For PtSi (Pnma), the task is to find the share of Pt replaced by Ag at which the lattice parameter a equals 5.5829 Å to within 0.0030 Å. The runs below are PBEsol calculations done in the unnamed code. You may choose only among 0, 6.25, 12.5 and 25 %, since no other settings can be run.

We start at 6.25 %. This gives 5.6021 Å.

That is too high. To find out which way to move, a second run at 0 % is needed. It gives 5.5846 Å.

This meets the tolerance, and the search finishes.